The question addressed here was at which biaxial strain in the (001) plane the density of CoPdPt2Si2Ge2 (I4mm) would equal 11.150 g/cm³ to within 0.010 g/cm³. It was answered with PBEsol calculations in Quantum ESPRESSO. The grid of settings comprised 0, +0.5, +1 and +1.5 % only.

The first run, at +0.5 %, gave 11.080 g/cm³. The value obtained so far was too low. Since stretching a crystal usually lowers its density, the next run used 0 %, which gave 11.146 g/cm³. This agreed with the target of 11.150 g/cm³ within the tolerance, and no more runs were needed after two runs.